## Control of the Poisson's ratio of PtS (P4_2/mmc) through the strain along [001] under uniaxial stress

The aim was a Poisson's ratio of 0.403 for PtS (P4_2/mmc), within 0.001, by varying the strain along [001] under uniaxial stress. Calculations used PBEsol in Quantum ESPRESSO 7.5. Only -2.25, -1.5, -0.75 and 0 % are available as settings for the runs.

A first calculation at 0 % yields 0.395. An extreme setting was tried first. It gave a value that was too low, which left settings on one side only. The second run, with -1.5 %, gave 0.402. This is within the tolerance, and the search ends.